**Searching among films that contain mercury for a chosen electron affinity**

Among 15 films that contain mercury, a crystal with an electron affinity of 4.844 eV is sought, with a tolerance of 0.060 eV. Each candidate is calculated in turn, using PBE in CP2K. The candidates are listed below together with their band gap. Each value is taken from earlier calculations.

\begin{tabular}{lrrr}
\hline
candidate & crystal structure & film & band gap (eV) \\
\hline
HgTe(110) & – & 14 Å, Te at the surface & 0.3 \\
CdHgTeS(11-20) & R3m & 8.9 Å & 1.0 \\
CdHgSeS(11-20) & R3m & 4.3 Å & 1.7 \\
HgZnTe2(11-20) & P3m1 & 4.5 Å & 2.0 \\
ZnCdHgTe3(010) & Imm2 & 11.4 Å & 1.1 \\
HgWTeO6(100) & P-42\_1m & 8.0 Å & 2.2 \\
ZnHgSe2(11-20) & R3m & 8.5 Å & 1.1 \\
BaHgO2(11-20) & R-3m & 6.3 Å & 1.9 \\
Cd2HgTe2Se(100) & I-4m2 & 4.6 Å & 1.6 \\
CdHgS2(11-20) & R3m & 4.2 Å & 1.7 \\
NaCr2HgSe4(11-20) & – & 8 Å, Hg at the surface & 0.1 \\
HgSe(110) & zinc blende & 4.4 Å & 1.2 \\
ZnCd3HgTe5(11-20) & R3m & 9.2 Å & 1.2 \\
HgCdSe2(11-20) & – & 9 Å, Se at the surface & 1.1 \\
CdHgTeSe(11-20) & – & 9 Å, Te at the surface & 1.2 \\
\hline
\end{tabular}

The choice of candidates rests on earlier results for films that contain mercury. In these, the electron affinity is mostly smaller where the band gap is larger. BaHgO2(11-20) is calculated first. The result is 1.969 eV. A result that is too low calls for a smaller band gap. The candidate NaCr2HgSe4(11-20) has 0.1 eV. It yields 5.076 eV. A straight line through the last two points indicates a band gap of about 0.2 eV, and HgTe(110), whose band gap of 0.3 eV is the nearest among the rest, returns 4.269 eV. The search closes here without a result. The rule that guided it, applied to the values obtained, calls for a band gap from 0.1 eV to 0.3 eV. No untried candidate lies in that range. Of the crystals computed, NaCr2HgSe4(11-20) came closest, with 5.076 eV.